For Mg2SiO4 (Pnma), the question is which pressure yields a lattice parameter c of 4.7391 Å, within 0.0020 Å. The answer is sought through PBEsol calculations performed with VASP 6.6.1. The admissible settings are limited to 0, 1.5, 3, 4.5 and 6 GPa.

Starting at 0 GPa, the value obtained is 4.7626 Å. At this stage the result is too high. It is known that pressure usually shortens the lattice parameters. The search therefore moves to 3 GPa, where the value is 4.7385 Å. This lies within the tolerance, and the search ends here. By interpolation, a value of precisely 4.7391 Å corresponds to roughly 2.93 GPa.